The aim is to find the pressure at which the lattice parameter c of MnAlFe2 (Heusler) reaches 5.6716 Å, within 0.0040 Å. Calculations with PET-OMat-S in UPET are used. The available settings are limited to 0, 3, 6 and 12 GPa.

At 0 GPa, the first run yields 5.6812 Å.

As the value is too high and pressure usually shortens the lattice parameters, the next run uses 6 GPa. The result is 5.6370 Å.

Since the target falls between the runs at 0 GPa and 6 GPa, the next run is at 3 GPa, giving 5.6591 Å.

The target of 5.6716 Å lies between the results for 0 GPa and 3 GPa, which are neighbouring settings, yet neither result is within tolerance. The search ends without a match. The nearest result, 5.6812 Å, comes from 0 GPa. Linear interpolation places the target at about 1.3 GPa.